## Finding the strain along [1-100] under uniaxial stress that gives HfSe2 (CdI2 type) a chosen mean nearest-neighbour distance

At which strain along [1-100] under uniaxial stress does the mean nearest-neighbour distance of HfSe2 (CdI2 type) reach 2.6606 Å, to within 0.0001 Å? We answer this with HSE06+D3 calculations in VASP 6.6.1. We can run the calculations at -1.6, -0.8, 0, +0.8 and +1.6 %, and at no other settings.

Starting at +0.8 %, we get 2.6602 Å. Our value is too low. It is known that stretching a crystal usually moves its atoms apart. Following that, we try +1.6 % and obtain 2.6605 Å. The result lies within the tolerance, and the search is done after two runs.